**Bulk modulus of Si5Ge6Sn (Cm) as a function of share of Ge replaced by C**

The aim here is to find the share of Ge replaced by C at which Si5Ge6Sn (Cm) has a bulk modulus of 78.2 GPa, within 4.0 GPa. The bulk modulus was calculated with PET-OMat-S in UPET. Only the settings 0, 16.7, 50, 83.3 and 100 % are accessible in these calculations.

The first run, at 100 %, gives 187.7 GPa. Because the first run was made at an extreme setting and its value came out too high, the search can move in one direction only. With 83.3 %, the result is 155.9 GPa.

Fitting a straight line to the last two points gives an estimate of about 42 %. The next run is at the nearest available setting, 50 %, and gives 104.9 GPa. A straight line through the last two runs reaches the target at about 33 %. The nearest available setting is 16.7 %, which gives 76.5 GPa. With this, the target of 78.2 GPa is met within the tolerance, and the search is finished after four runs.